We seek, among 11 crystals that contain tin, one whose effective hole mass is 3.2 mₑ within 0.1 mₑ, calculating the effective hole mass of one candidate at a time with TPSS in VASP. The geometries used here come from a relaxation with PBEsol.

The table lists the minimum direct gap of each candidate as obtained in earlier calculations.

```json
[
  {"candidate": "Mg2SiSnN4", "structure": "I-4", "minimum direct gap (eV)": 2.467},
  {"candidate": "Zr2GeSnO8", "structure": "Cmm2", "minimum direct gap (eV)": 2.705},
  {"candidate": "MgSnO2", "structure": "P2_1/m", "minimum direct gap (eV)": 2.489},
  {"candidate": "Si3Sn2C5", "structure": "R3m", "minimum direct gap (eV)": 1.901},
  {"candidate": "Zr3SnO8", "structure": "R-3", "minimum direct gap (eV)": 3.820},
  {"candidate": "SnTeO4", "structure": "Cmmm", "minimum direct gap (eV)": 1.859},
  {"candidate": "Si2GeSnO8", "structure": "Cmm2", "minimum direct gap (eV)": 2.609},
  {"candidate": "Si2GeSnO8", "structure": "Pm", "minimum direct gap (eV)": 2.505},
  {"candidate": "Si2SnPbO8", "structure": "Pm", "minimum direct gap (eV)": 0.960},
  {"candidate": "Si4SnC5", "structure": "P3m1", "minimum direct gap (eV)": 2.462},
  {"candidate": "Ti3SnO8", "structure": "R-3", "minimum direct gap (eV)": 1.987}
]
```

Among crystals that contain tin, a larger minimum direct gap has mostly gone with a larger effective hole mass in earlier results. The choice of candidate follows this trend. First candidate: SnTeO4, with an effective hole mass of 0.6 mₑ. Too low, so a crystal with a larger minimum direct gap is next: Zr3SnO8, with minimum direct gap 3.820 eV. It gives 3.2 mₑ. This meets the target of 3.2 mₑ, so the search ends with this crystal.